Finding the thickness of a film with (100) faces that gives KLaTiO4 (P4/nmm) the wanted mean nearest-neighbour distance

The goal is a mean nearest-neighbour distance of 2.055 Å, within 0.002 Å, for KLaTiO4 (P4/nmm). The setting to adjust is the thickness of a film with (100) faces, and each run uses PBEsol in the unnamed plane-wave code. Runs can only be set up at the following settings: 3.8, 5.7, 7.6 and 9.5 Å.

We start at 7.6 Å and obtain 2.085 Å. At this point the result is too high, but one run cannot show the direction. A second run at 3.8 Å yields 2.056 Å. Since this is within the tolerance, no further runs are needed. In total the search took two runs.